For GaP (R-3m), the task is to find the shear strain between [11-20] and [1-100] at which the mean nearest-neighbour distance comes to 2.286 Å, give or take 0.001 Å. The runs were done with PBEsol in VASP. Since the calculations can only be done at 0, +1.5, +3 and +4.5 %, the question really comes down to which of these settings gets closest.

Starting at +3 %, the value is 2.280 Å. The value is too low, but a single run cannot show which way the setting should change. A second run at +4.5 % gives 2.277 Å.

If the value changed linearly, the target would be reached near 0.0 %. So the next run is at 0 %, the nearest setting available, giving 2.286 Å. That is close enough to 2.286 Å, so no further runs were needed.

For reference, here is every run in the order it was done.

| strain (%) | mean nearest-neighbour distance (Å) |
|---|---|
| 3 | 2.280 |
| 4.5 | 2.277 |
| 0 | 2.286 |